To find the biaxial strain in the (11-20) plane at which MgZn3O4 (P3m1) has an in-plane stress of 1.6 GPa (within 0.1 GPa), I ran a series of rigid-ion Morse calculations in LAMMPS 22 Jul 2025. No settings other than -1, -0.5, +0.5 and +1 % can be used for the runs.

At -0.5 %, the calculation gives -0.7 GPa. At this point the result is too low. It is known that more stretching needs more tensile stress, so the search moves to +0.5 %. This gives 0.8 GPa. Drawing a straight line through the two most recent points puts the target near +1.03 %, so the next run is at +1 %, the closest setting available, and it yields 1.6 GPa. This meets the target within the tolerance. The search is complete after three runs.